The aim here is to find the strain along [110] under uniaxial stress at which the minimum optical phonon frequency of Al2CoCu (P4/mmm) equals 161.33 cm⁻¹ to within 0.50 cm⁻¹. The calculations use LDA as implemented in SIESTA. Calculations are available only at 0, +0.8, +1.6 and +2.4 %.

The initial run is made at +0.8 % and gives 165.13 cm⁻¹. This is too high, and a single run does not show which direction lowers it, so a second run is made at +2.4 %. It gives 158.84 cm⁻¹. A straight line through the previous two results crosses the target at about +1.77 %. Taking the nearest available setting, +1.6 %, yields 161.59 cm⁻¹. This lies within the tolerance, and the search ends after three runs.